This section searches 12 crystals of two elements for a density of 3.012 g/cm³, with a tolerance of 0.400 g/cm³. The density is calculated for each candidate in turn, with r2SCAN in VASP.

The mean atomic mass of each candidate is already known and is listed below:

| candidate | structure | mean atomic mass (u) |
|---|---|---|
| WSi | WC type | 105.96 |
| SiN | Pnnm | 21.05 |
| Mo3P2 | P4/mbm | 69.96 |
| PbP | P4/mmm | 119.09 |
| GaSb | P6/mmm | 95.74 |
| Au4W | I4/m | 194.34 |
| Cu3Ir | Cu3Au type | 95.71 |
| InF | CsCl type | 66.91 |
| ZnSn3 | P6_3/mmc | 105.38 |
| VN | WC type | 32.47 |
| Si2Ge | Imma | 42.93 |
| CoS2 | Pa-3 | 41.02 |

In earlier results for crystals of two elements, mean atomic mass and density have mostly risen together, a higher mean atomic mass going with a higher density. This helps decide which candidate to try.

1. Starting with GaSb, the density comes out at 6.606 g/cm³.
2. That is too high, so a crystal with a lower mean atomic mass comes next: InF, whose mean atomic mass is 66.91 u. It gives 6.155 g/cm³.
3. Too high, so VN is tried next, with a lower mean atomic mass of 32.47 u. Its result is 6.309 g/cm³.
4. The result for VN moved away from the target, against the rule of thumb, so the mean atomic mass is not all that counts. The search continues. To bring the value down, a crystal with a lower mean atomic mass is chosen: SiN, at 21.05 u. It gives 2.807 g/cm³.

This meets the target: SiN gives 2.807 g/cm³. In all, four runs were needed.